### Screening films that contain sulfur for a target ionisation energy

The target is an ionisation energy of 6.2 eV, within 0.1 eV. There are 12 films that contain sulfur to choose from. Each is calculated in turn with HSE06 in the unnamed code.

Earlier calculations give the band gap of each candidate. The table lists these values.

```
candidate          crystal structure    film  band gap (eV)
CaCu2S2(11-20)                 P-3m1  15.4 Å          2.278
Sc2TeS2(010)                    Immm   7.6 Å          2.014
MgHgS2(010)                       Cm   8.2 Å          2.755
SrS3(010)                       Aea2   8.1 Å          2.562
Mg2InCuS4(100)                 I-42m  11.2 Å          2.373
CdHgS2(100)                   Pna2_1  14.3 Å          1.674
Mg2ZnCd2S5(100)                 Imm2   4.0 Å          3.591
Zn2Cd2SeS3(11-20)                R3m  10.0 Å          2.679
Sr2ZnCu2S2O2(100)             I4/mmm   4.0 Å          1.104
AlAgHg2S4(100)                 I-42m   5.8 Å          3.076
AlCu2BS4(100)                    I-4   7.6 Å          2.093
Ag2GeTeS2(100)                  Imm2   6.2 Å          1.521
```

For films that contain sulfur, earlier results link the band gap and the ionisation energy. A larger band gap mostly means a higher ionisation energy. The choice of candidates follows this rule.

The first candidate is Ag2GeTeS2(100). Its ionisation energy comes out at 5.8 eV. Since the value is too low, we move to a larger band gap. The candidate is CdHgS2(100) (1.674 eV), which gives 6.3 eV. This crystal meets the target. The search took two runs.